We have 10 crystals that contain sodium. We want one whose transverse speed of sound is 1.860 km/s, give or take 0.100 km/s. The transverse speed of sound comes from PET-MAD-S 1.6 calculations in UPET 0.3.1, one crystal after another.

We already know the mean nearest-neighbour distance of every candidate from earlier calculations. Here they are.

| candidate | mean nearest-neighbour distance (Å) |
|---|---|
| Na4WMoO8 (F-43m) | 1.95 |
| Na2SrPbS4 (I-42m) | 2.64 |
| NaInF4 (R-3m) | 2.17 |
| NaLiV2O4 (P-3m1) | 2.04 |
| NaLiNb2O4 (P-3m1) | 2.16 |
| K2Na3I5 (I4/mmm) | 3.22 |
| KNa3Au8 (P3m1) | 2.94 |
| Na2ClF (P4/mmm) | 2.60 |
| NaLiTa2O4 (P-3m1) | 2.15 |
| Na5Li (P-3m1) | 3.50 |

In crystals that contain sodium, mean nearest-neighbour distance and transverse speed of sound mostly move in opposite directions: a larger mean nearest-neighbour distance goes with a lower transverse speed of sound. Earlier results show this, and we use it here.

For NaLiV2O4, the first candidate, the transverse speed of sound is 5.022 km/s.

Since the result is too high, we choose a crystal with a larger mean nearest-neighbour distance. This is Na5Li, at 3.50 Å. Its result is 1.841 km/s.

This is the crystal we wanted. It took two runs.